## AlGaInAs3 (Imm2): the biaxial strain in the (100) plane required for a given mean nearest-neighbour distance

Calculations with PBE in Quantum ESPRESSO were used to find the biaxial strain in the (100) plane at which AlGaInAs3 (Imm2) has a mean nearest-neighbour distance of 2.5365 Å, within 0.0020 Å. Only -1.5, 0, +1.5 and +3 % are available as settings for these runs.

At 0 %, the first run gave 2.5234 Å. It is known that stretching a crystal usually moves its atoms apart. With the current value too low, the search was therefore moved to +3 %, where 2.5507 Å was found. The last two runs, joined by a straight line, reach the target at about +1.4 %. The run at +1.5 %, the nearest available setting, gave 2.5375 Å. The target of 2.5365 Å is met within the tolerance, so no further runs were needed.